The question was at which pressure the lattice parameter a of LaP (rock salt) comes to 5.9485 Å, within 0.0100 Å. We answered it with PBEsol calculations in Quantum ESPRESSO. Only the settings 0, 2, 4, 6 and 8 GPa can be computed.

The initial run at 8 GPa resulted in 5.8080 Å. So far the result is too low. It is known that pressure usually shortens the lattice parameters. The search therefore moves to 4 GPa. There the value is 5.8856 Å. Drawing a straight line through the last two results gives about 0.8 GPa for the target. The closest setting available, 0 GPa, gave 5.9786 Å. From the last two runs, a linear estimate puts the target at about 1.3 GPa. The run at the nearest setting, 2 GPa, yielded 5.9298 Å. The search ends without a suitable setting. The neighbouring settings 0 GPa and 2 GPa bracket the target of 5.9485 Å. Both results lie outside the tolerance. The nearer result is 5.9298 Å, obtained at 2 GPa. Linear interpolation places the target at about 1.2 GPa.